Aim of these runs: find the pressure at which the volume per atom of Al2CO (P-6m2) comes to 10.257 Å³ within 0.020 Å³. Method: SevenNet-0+D3(BJ), program: SevenNet. The settings available to me are 0, 3, 6 and 9 GPa, and no others.

Starting point: 0 GPa, giving 10.424 Å³.

The last result is too high, and pressure lowers the volume per atom. I therefore chose 3 GPa as the next setting. Result: 10.254 Å³. Close enough to 10.257 Å³. I stop the search after two runs.